This section looks for one among 12 crystals of three elements with a minimum direct gap of 6.697 eV, within 0.200 eV. Candidates are calculated one at a time with AK13 in VASP. The crystal structures had been relaxed with HSE06 before these calculations. The candidates and their known values of mean atomic mass are shown below.

| candidate | structure | mean atomic mass (u) |
|---|---|---|
| InAlN2 | P3m1 | 42.5 |
| CaSi2O5 | C2/c | 22.0 |
| MgSiO3 | Cmcm | 20.1 |
| W2SO5 | P4mm | 60.0 |
| AlInAs2 | P3m1 | 72.9 |
| InBiO3 | Cm | 74.4 |
| SrWO4 | I4_1/a | 55.9 |
| CaPb2O5 | C2/c | 66.8 |
| MgSiO3 | R-3 | 20.1 |
| HgPbS2 | P-4m2 | 118.0 |
| ScVO4 | I4_1/amd | 26.6 |
| CaGe2O5 | C2/c | 33.2 |

Earlier work on crystals of three elements gives a rule. A higher mean atomic mass mostly means a smaller minimum direct gap. The search follows this rule.

First, CaPb2O5 is calculated. The result is 1.183 eV.

This is too low. So the next candidate should have a lower mean atomic mass. It is MgSiO3 (Cmcm), with a mean atomic mass of 20.1 u. It gives 6.577 eV.

So this crystal meets the target of 6.697 eV. The search stops.